Searching crystals of three elements for a target minimum direct gap

Aim of this experiment: find, among 14 crystals of three elements, one with a minimum direct gap of 2.930 eV (tolerance 0.100 eV). Method: LDA in SIESTA 5.4.2, one candidate after the other.

Previous calculations provide the volume per atom of all candidates, and we summarise them in the table that follows.

| candidate | structure | volume per atom (Å³) |
|---|---|---|
| MgCdTe2 | I-42d | 32.44 |
| CsNa2Sb | Heusler | 30.25 |
| Sr4As2O | I4/mmm | 25.96 |
| Sr2ZrO4 | I4/mmm | 14.83 |
| AlGa2N3 | Imm2 | 10.84 |
| KLiS | P4/nmm | 20.08 |
| Al2InN3 | C2/m | 9.70 |
| CaAs2C | R-3m | 28.12 |
| ZrSiC2 | P3m1 | 13.01 |
| MgHg2S3 | Pmn2_1 | 23.84 |
| SiGeO4 | Cmmm | 8.52 |
| In2IBr | Cm | 31.49 |
| MgAl2Se4 | R-3m | 23.39 |
| MgCd2S3 | Pmn2_1 | 23.49 |

The choice is guided by earlier results for crystals of three elements. In those, crystals with a larger volume per atom mostly show a smaller minimum direct gap. We begin with Al2InN3. Result: 2.590 eV. The result is below the target. We therefore choose a candidate with a smaller volume per atom, namely SiGeO4 (8.52 Å³), and obtain 2.927 eV. That meets the target of 2.930 eV, so the search stops with this crystal.